## Finding the biaxial strain in the (001) plane that gives SiGe2Sn3 (Imm2) a wanted strain normal to the plane

We want to find the biaxial strain in the (001) plane at which SiGe2Sn3 (Imm2) attains a strain normal to the plane of 1.6 %, to within 0.2 %. This is done with a series of calculations using PBE in VASP. A run is possible at each of -2, -1, +1 and +2 %, and these are the only settings we can use.

At +1 %, the initial run gives a value of −0.9 %.

The result up to this point is too low. It is known that a crystal that is stretched in a plane usually gets thinner across it, so the setting has to be shifted accordingly, and with −2 % the calculation gives 1.7 %.

That is within the tolerance around the target of 1.6 %, which brings the search to an end.

The runs, interpolated, put the setting for exactly 1.6 % at approximately −1.88 %.